Finding the right pressure for a target maximum zone-centre phonon frequency without LO shift of Zn4SeS3 (P3m1)

For Zn4SeS3 (P3m1), which pressure brings the maximum zone-centre phonon frequency without LO shift to 485.2 cm⁻¹, give or take 1.0 cm⁻¹? We find out by running Stillinger-Weber in LAMMPS. Calculations can be done at 0, 1.5, 3 and 4.5 GPa and at no other settings.

Our first calculation is at 0 GPa, and it gives 464.8 cm⁻¹. We started at the edge of the range and landed too low. From here the search can only go one way, so we try 1.5 GPa. This gives 472.9 cm⁻¹. That step went the right way but not far enough, so we go further, to 4.5 GPa. It gives 485.7 cm⁻¹. This lands close enough to 485.2 cm⁻¹, and we stop.